The lattice parameter a of AlCu2Ag (R-3m) as a function of pressure, with a search for a target value

For AlCu2Ag (R-3m), I want the pressure that puts the lattice parameter a at 4.221 Å, within 0.007 Å. The runs use optB88-vdW in SIESTA. I can give results for 0, 4, 8 and 16 GPa only, since these are the settings at which runs are possible.

I start at 0 GPa, which gives 4.304 Å.

The value so far is too high. Since pressure usually shortens the lattice parameters, I moved to 4 GPa, which gave 4.261 Å.

A straight line through the last two runs reaches the target at about 7.7 GPa. The nearest available setting is 8 GPa, which gives 4.223 Å.

This falls within the tolerance, so I ended the search.